Among 9 crystals of space group P2/m, I look for one with a maximum zone-centre phonon frequency without LO shift of 435.34 cm⁻¹, allowing 20.00 cm⁻¹ either way. Each candidate is calculated separately with SevenNet-l3i5 in SevenNet 0.13.0. From earlier calculations I already know the volume per atom of each candidate:

```
candidate   volume per atom (Å³)
FeCoNi                    11.343
ZnHgPb6Te8                34.533
SrCaMg4Bi4                31.869
Hf2TaVO8                  12.166
HfTi2SiO8                 10.498
AlAgSb4O12                12.353
YAl2GaN4                  10.314
HfV2MoN4                   9.971
CoNi4Ru3                  11.991
```

Within crystals of space group P2/m, the earlier data show that a larger volume per atom usually means a lower maximum zone-centre phonon frequency without LO shift. This guides which crystal I look at next.

1. I begin the search with Hf2TaVO8 and obtain a maximum zone-centre phonon frequency without LO shift of 759.00 cm⁻¹.
2. Since the value is too high, I choose a crystal with a larger volume per atom, namely SrCaMg4Bi4 at 31.869 Å³. Its result is 214.49 cm⁻¹.
3. Since the value is too low, I choose a crystal with a smaller volume per atom, namely AlAgSb4O12 at 12.353 Å³. Its result is 666.53 cm⁻¹.

Here the search comes to an end with no crystal found. Everything I have computed, read together with the rule I followed, points to a volume per atom between 12.353 Å³ and 31.869 Å³. None of the candidates I have left untried lies there. The closest value came from SrCaMg4Bi4, with 214.49 cm⁻¹.